### Matching a wanted minimum direct gap within films with (100) faces that contain arsenic

I searched 12 films with (100) faces that contain arsenic for a minimum direct gap of 0.89 eV, allowing 0.03 eV either way, calculating one candidate at a time with r2SCAN in VASP.

From earlier calculations I already have the mean nearest-neighbour distance of every candidate. They are listed here:

| candidate | crystal structure | film | mean nearest-neighbour distance (Å) |
|---|---|---|---|
| GaAlAs2(100) | Pmn2_1 | 4.0 Å | 2.39 |
| In5Sb2As3(100) | I-4m2 | 8.9 Å | 2.69 |
| AlIn2SbAs2(100) | Imm2 | 6.5 Å | 2.59 |
| B3Sb2As(100) | Imm2 | 3.6 Å | 2.06 |
| GaIn4As5(100) | I-4 | 19.0 Å | 2.58 |
| Ga2AsN(100) | Pmn2_1 | 7.1 Å | 2.04 |
| Al2Ga3As5(100) | I-4m2 | 8.0 Å | 2.43 |
| Al2InSbAs2(100) | Imm2 | 10.5 Å | 2.51 |
| Ga2InSbAs2(100) | Imm2 | 8.4 Å | 2.51 |
| GaIn2SbAs2(100) | Imm2 | 6.5 Å | 2.55 |
| Al2GaSbAs2(100) | I-4m2 | 6.3 Å | 2.49 |
| In3SbAs2(100) | I-4m2 | 6.6 Å | 2.68 |

For films with (100) faces that contain arsenic, the earlier data suggest a pattern: the mean nearest-neighbour distance and the minimum direct gap mostly move in opposite directions. So when I needed a smaller minimum direct gap, I looked at candidates with a larger mean nearest-neighbour distance. I calculated GaIn2SbAs2(100) first. The result was 1.02 eV. That is too high, so I moved to a crystal with a larger mean nearest-neighbour distance: AlIn2SbAs2(100), at 2.59 Å. It gave 0.90 eV. This crystal is the one I was looking for, so the search ends here.